### Screening cadmium-doped crystals for a target change in volume per atom

The question was which of these 8 cadmium-doped crystals has a change in volume per atom of 1.20 %, give or take 0.08 %. I ran the candidates one by one with MACE-MPA-0 in MACE.

Here is the distance to the site's neighbours of each candidate from earlier calculations.

```
candidate   crystal structure                      defect  mean distance to neighbours (Å)
Al6CoCu2Ag               P3m1  Cd-doped, cell of 30 atoms                             2.79
Au5Sn                     R32  Cd-doped, cell of 24 atoms                             2.97
AlGa3In4N8                 Pm  Cd-doped, cell of 32 atoms                             2.24
Zr3Nb2Ga3            P6_3/mcm  Cd-doped, cell of 32 atoms                             2.96
ScVO4                  I4_1/a  Cd-doped, cell of 24 atoms                             2.29
MgZn3Hg2S6                 Cm  Cd-doped, cell of 24 atoms                             2.54
GaIn2AsP2                Imm2  Cd-doped, cell of 30 atoms                             2.63
AlCuTeS            I2_12_12_1  Cd-doped, cell of 32 atoms                             2.68
```

Earlier results help here. For cadmium-doped crystals, those with a larger distance to the site's neighbours mostly show a smaller change in volume per atom. So the distance to the site's neighbours guides the search.

I started with Cd-doped ScVO4, which gave 11.14 %. The value was too high, so the next candidate needed a larger distance to the site's neighbours. Cd-doped Au5Sn has 2.97 Å. Its result was -0.66 %. From the last two results, a linear estimate suggests a distance to the site's neighbours of about 2.86 Å. So I ran Cd-doped Al6CoCu2Ag, whose distance to the site's neighbours of 2.79 Å is closest. That gave 3.22 %. A linear estimate from the last two results points to a distance to the site's neighbours near 2.88 Å. The closest remaining candidate is Cd-doped Zr3Nb2Ga3 (2.96 Å). The result was 1.21 %. This one fits, so I stopped here.